This section describes a search for the thickness of a film with (11-20) faces that brings the mean nearest-neighbour distance of ZrNbN2 (P-6m2) to 2.0763 Å, within 0.0050 Å. All runs use PET-OMat-S in UPET. Calculations are available only at the following settings: 4.6, 6.1, 7.7 and 9.2 Å.

Starting at 7.7 Å, the value obtained is 2.1468 Å.
The value exceeds the target, but one run alone does not indicate the direction of change. A second calculation at 9.2 Å gives 2.1640 Å.
The previous step increased the distance to the target, so the search continues on the other side at 6.1 Å, with the result 2.1156 Å.
Since the previous step moved toward the target without reaching it, the setting is advanced to 4.6 Å, where the result is 2.0735 Å.
This result is within the tolerance, and the search ends after four runs.